The aim is to find, among 13 crystals that contain nitrogen, one with a band gap of 0.831 eV within 0.100 eV. Candidates are calculated one after the other with PBE in SIESTA 5.4.2. All calculations start from structures relaxed with PBEsol.

For all candidates, the mean atomic mass is known in advance:

\begin{tabular}{lrr}
\hline
candidate & structure & mean atomic mass (u) \\
\hline
Si3Ge3N8 & R3 & 29.59 \\
Ca3AsN & Pnma & 41.83 \\
HfTi2CN2 & Imm2 & 52.37 \\
YAl2Ga4InN8 & Pm & 40.54 \\
Hf3Si3N8 & R3 & 52.27 \\
Nb4CN2 & I-4m2 & 58.81 \\
Ta2CN & Cm & 96.98 \\
Ge3N2O3 & Cmcm & 36.74 \\
CrW2MoN4 & Cm & 71.46 \\
Ti4MoN5 & R-3m & 35.75 \\
Y3AlIn2N6 & P31m & 50.62 \\
BN & zinc blende & 12.41 \\
Ta5NbC3N3 & Imm2 & 89.64 \\
\hline
\end{tabular}

Among crystals that contain nitrogen, a higher mean atomic mass has mostly gone with a smaller band gap in earlier results, and the search uses this as a guide.

We start with Nb4CN2, which gives 0.000 eV. This lies below the target. With its lower mean atomic mass of 41.83 u, Ca3AsN is calculated next and gives 0.894 eV. This crystal meets the target of 0.831 eV within the tolerance, and the search stops.